The lattice parameter a of BaScIr6Si4 (P6/mmm) is to be brought to 5.5453 Å, within 0.0060 Å, by adjusting the pressure. Each setting is calculated with PET-OMat-S using UPET 0.3.1. Calculations are available only at the following settings: 0, 3, 6 and 12 GPa.

The first run, at 0 GPa, gives 5.6746 Å. The next run uses 6 GPa and gives 5.6062 Å. This choice follows from the value so far being too high, since pressure usually shortens the lattice parameters. On a straight line through the two latest runs, the target falls at about 11.3 GPa. At 12 GPa, the nearest setting, the value is 5.5462 Å. This value is acceptable, being within the tolerance, and the search concludes with three runs in all.